### Matching a target density within a set of crystals that contain rubidium

We want to find, among 8 crystals that contain rubidium, one whose density is 2.8 g/cm³ to within 0.1 g/cm³. Each candidate is calculated in turn with PBE in VASP.

The mean atomic mass is already known for every candidate and is listed below.

```
candidate            mean atomic mass (u)
RbNaHI (P4mm)                          59
RbC8 (Fddd)                            20
Rb2CdSnBr6 (P4/mmm)                    88
RbK3SeS4 (R3m)                         46
Rb2Sn2O3 (R-3m)                        65
Rb3BrO (Pm-3m)                         70
Rb4MoSeS3 (R3m)                        68
CsRbSc2Se4 (C2/m)                      78
```

Earlier results for crystals that contain rubidium show that those with a higher mean atomic mass mostly have a higher density, and this guides which candidate to try next. Starting with Rb2CdSnBr6, the density is 3.9 g/cm³. The target lies below this value. The next crystal should have a lower mean atomic mass, and RbNaHI, at 59 u, is chosen. Its result is 2.8 g/cm³. This crystal meets the tolerance, and the search closes after two runs.